Calculations with LAK in VASP were run to find the biaxial strain in the (001) plane that brings the refractive index at 193 nm of TeO2 (P4_12_12) to 1.871, within 0.004. Runs are restricted to 0, +1, +2 and +3 %, and no intermediate settings can be computed.

The search begins at 0 %, which gives 1.952.

Because the opening run already used the outermost setting and came out too high, the search could move in one direction only. The next run used +1 %, with the result 1.923.

A straight line through the last two runs reaches the target at about +2.8 %. The nearest available setting is +3 %, which gives 1.869.

That is close enough to 1.871, so the search stops after three runs.